### Determination of the pressure at which ZnAlGaS4 (I-4) attains a specified density

For ZnAlGaS4 (I-4), the pressure is to be found at which the density equals 3.552 g/cm³ within 0.006 g/cm³. Runs are made with LDA in GPAW 26.7.0. Calculations are available only at the settings 0, 0.5, 1 and 2 GPa.

A first calculation is made at 0 GPa, with the result 3.490 g/cm³. So far the value is too low. It is known that pressure raises the density, and the search is therefore moved to 0.5 GPa, where 3.522 g/cm³ results. A linear estimate from the last two results places the target near 0.97 GPa. The closest setting available is 1 GPa, which yields 3.554 g/cm³. With this result inside the tolerance, the search is complete after three runs.